# Matching a wanted volume per atom within crystals of space group F-43m

PBE calculations in the unnamed plane-wave code, one candidate at a time, seek a volume per atom of 11.0 Å³ (within 1.0 Å³) among 15 crystals of space group F-43m. The table gives the mean atomic mass, already known, for every candidate.

| candidate | mean atomic mass (u) |
|---|---|
| MgB12 | 12 |
| SnH5 | 21 |
| Cu2Mo | 74 |
| SnH7 | 16 |
| NiCuF4 | 33 |
| Sb4C3 | 75 |
| KRu4O | 77 |
| Ca4AlTl | 65 |
| Mg2Se | 43 |
| TiB6 | 16 |
| KZnWO4 | 50 |
| WSiB4 | 43 |
| In2SiS5 | 52 |
| SbSe5 | 86 |
| Sc5Mo | 53 |

Among crystals of space group F-43m, those with a higher mean atomic mass have mostly had a larger volume per atom in earlier results, and the choice of candidates follows this. Mg2Se comes first and gives 25.6 Å³. Too high. Next is MgB12, whose mean atomic mass is lower at 12 u, giving 8.4 Å³. To bring the value up, SnH7 with a higher mean atomic mass (16 u) is calculated next: 8.2 Å³. Contrary to the rule of thumb, the value for SnH7 departs from the target. Other factors than mean atomic mass matter, and the search goes on. Since the value is too low, the search moves to a higher mean atomic mass: SnH5 (21 u), giving 6.9 Å³. The result for SnH5 goes the wrong way, showing that mean atomic mass is not all that counts. The search continues. Since the value is too low, the search moves to a higher mean atomic mass: NiCuF4 (33 u), giving 11.1 Å³. The value falls inside the tolerance, so the search stops with this crystal.